At what biaxial strain in the (0001) plane is the mean nearest-neighbour distance of Si2GeSn (P3m1) equal to 2.446 Å, within 0.002 Å? We answer with r2SCAN runs in the unnamed code. Only the settings -4.5, -3, -1.5 and 0 % can be used for runs.

A first run at 0 % yields 2.461 Å.

The value is too high. We know that stretching a crystal usually moves its atoms apart, so −3 % is the setting to try, and it yields 2.433 Å.

The last two runs, joined by a straight line, meet the target at about −1.6 %. At −1.5 %, the nearest setting, the result is 2.446 Å.

This is within the tolerance, and the search stops here, after three runs.